The density of crystals of space group I-42d that contain sulfur: locating a chosen value

Among 13 crystals of space group I-42d that contain sulfur, the aim is to find one with a density of 6.633 g/cm³, within 0.100 g/cm³, by calculating the density with LDA in SIESTA 5.4.2 for one candidate after another. For every candidate the mean atomic mass is already known, as listed below.

| candidate | mean atomic mass (u) |
|---|---|
| AlAgS2 | 49.74 |
| AgGaS2 | 60.43 |
| NaAlS2 | 28.52 |
| LiAlS2 | 24.51 |
| MgCdS2 | 50.21 |
| GaAuS2 | 82.70 |
| AlCuS2 | 38.66 |
| GaCuS2 | 49.35 |
| SnS2 | 60.94 |
| InAgS2 | 71.70 |
| Mg2TeS | 52.07 |
| RbInS2 | 66.10 |
| AlAuS2 | 72.02 |

The choice is guided by earlier results for crystals of space group I-42d that contain sulfur: in these, a higher mean atomic mass mostly comes with a higher density.

First comes AlCuS2, with a density of 3.601 g/cm³.

The value falls short, so the choice falls on a higher mean atomic mass: AlAuS2 (72.02 u) yields 5.918 g/cm³.

A straight line through the last two results puts the target at a mean atomic mass of about 82.31 u. Of those left, GaAuS2 comes nearest (82.70 u), and it gives 6.681 g/cm³.

The crystal thus meets the target within the tolerance, and the search ended.